We seek the share of Ga replaced by Sc at which Ga3InO6 (R3) has a band gap of 4.03 eV, to within 0.09 eV. The answer comes from PBE calculations run in Quantum ESPRESSO. Before these calculations, all structures had been relaxed with PBEsol. Runs can be carried out at 0, 33.3, 66.7 and 100 %, and at no other setting.

The initial run is made at 66.7 % and gives 3.36 eV. The result lies below the target. A single run gives no direction, so the next run is at 0 %. This yields 2.23 eV. The last change took the value further from the target. The setting is moved to the other side, to 100 %. The result is 4.06 eV. With this value the target is reached within the tolerance. The search is complete. Between the runs, the value would equal 4.03 eV at roughly 98.6 %.